This search targets a mean nearest-neighbour distance of 2.5724 Å, within 0.0020 Å, for Hf2TiMoSi4 (Pmmm), varying the pressure. All runs use PBE in VASP 6.6.1. Runs can be performed at 0, 4, 8, 12 and 16 GPa, and at no other setting.

At 0 GPa, the first run yields 2.6038 Å. It is known that pressure usually brings the atoms closer together. As the value was too high, the search moved to 4 GPa, and the result was 2.5915 Å. Linear estimation from the last two runs places the target near 10.2 GPa. The closest available setting, 12 GPa, gives 2.5670 Å. The target lies between the results at 4 GPa and 12 GPa, so the next run is at 8 GPa, between the two. It gives 2.5790 Å. Neither 8 GPa nor 12 GPa gives a result within the tolerance of the target value, although the target of 2.5724 Å lies between their results and no setting lies between them. The best available result is 2.5670 Å, at 12 GPa. By linear interpolation, the target would be reached near 10.2 GPa.